This search goes through 13 sheets that contain selenium one at a time, calculating the ionisation energy with PBE+D3 in VASP, until one reaches 4.964 eV within 0.040 eV. These runs used structures relaxed previously with PBE+D3(BJ). From earlier work, the band gap of each candidate is as follows.

```
candidate            form  band gap (eV)
AlAuSe2          2 layers          0.534
InSe             3 layers          0.820
GeSnSe4      single layer          0.235
Sb4Se3S3         2 layers          0.323
BiSb3Te4Se2  single layer          0.700
Bi2Te2Se     single layer          0.909
MgSbSe3          3 layers          0.931
BiSbTe2Se        3 layers          0.309
In3Se2S          2 layers          1.171
GaInSeS      single layer          1.362
Sb2Se3           3 layers          0.746
GaSe         single layer          2.031
InCuP2Se6        2 layers          0.809
```

As a guide: in earlier results for sheets that contain selenium, a larger band gap usually came with a higher ionisation energy.

We begin with Bi2Te2Se. Its ionisation energy is calculated as 5.351 eV. That is too high, so a crystal with a smaller band gap is next: AlAuSe2, whose band gap is 0.534 eV. It gives 4.808 eV. On a straight line through the last two results, the target would lie at a band gap of roughly 0.642 eV. Among the remaining candidates BiSb3Te4Se2 comes closest, with 0.700 eV. It gives 4.964 eV. That matches the target of 4.964 eV. Search closed after three runs.